A target ionisation energy among films that contain bismuth

The aim is to find, among 8 films that contain bismuth, one with an ionisation energy of 4.231 eV (tolerance 0.100 eV). Each candidate is calculated in turn with LAK in VASP. These calculations use structures relaxed with r2SCAN. Each candidate's band gap, from earlier calculations:

| candidate | crystal structure | film | band gap (eV) |
|---|---|---|---|
| KBiS2(11-20) | R-3m | 8.2 Å | 2.428 |
| TiCoBi(110) | half-Heusler | 6.3 Å | 0.200 |
| KMgBi(100) | P4/nmm | 12.2 Å | 0.500 |
| InBiTe2(11-20) | R-3m | 9.0 Å | 0.363 |
| Ge2BiSbTe5(010) | Cm | 12.1 Å | 0.689 |
| MgBi2O6(100) | P4_2/mnm | 4.9 Å | 1.144 |
| BiSI(010) | Pnma | 4.2 Å | 2.733 |
| Al3GaBiAs3(11-20) | R3m | 10.3 Å | 0.764 |

Earlier results show that, for films that contain bismuth, the ionisation energy is mostly higher when the band gap is larger. This guides which candidate comes next.

Starting with KBiS2(11-20), the ionisation energy comes out as 4.594 eV. Since the value is too high, we pick MgBi2O6(100) with its smaller band gap (1.144 eV) and obtain 8.184 eV. The result for MgBi2O6(100) went against the expected trend, so factors besides the band gap matter. The search goes on. Since the value is too high, we pick TiCoBi(110) with its smaller band gap (0.200 eV) and obtain 4.202 eV. The result is within tolerance, so this is the crystal sought, and the search ends after three runs.